Crystals of space group R3m that contain sulfur screened for a wanted mean nearest-neighbour distance

Which of 11 crystals of space group R3m that contain sulfur has a mean nearest-neighbour distance of 2.4723 Å, within 0.0200 Å? We calculated the mean nearest-neighbour distance with PBEsol in SIESTA, one candidate at a time.

The known mean atomic mass of every candidate is listed below.

```
candidate   mean atomic mass (u)
Cd2SnPb2S5                 91.82
MgPbSeS                    85.63
LiBS2                      20.47
ZnPbTeS                   108.06
MgSnSeS                    63.51
Cd2TeS                     96.12
CdS                        72.23
Cd5Se2S3                   81.62
MgGeSeS                    51.99
MgZn4SeS4                  49.30
MgS                        28.18
```

Among crystals of space group R3m that contain sulfur, a higher mean atomic mass mostly goes with a larger mean nearest-neighbour distance, according to earlier results. This trend guided the search.

The first calculation, for MgGeSeS, gives 2.6937 Å. The result exceeds the target. MgS, with its lower mean atomic mass of 28.18 u, gives 2.4642 Å. The result lies within the tolerance. This crystal is the one sought for a target of 2.4723 Å, found after two runs.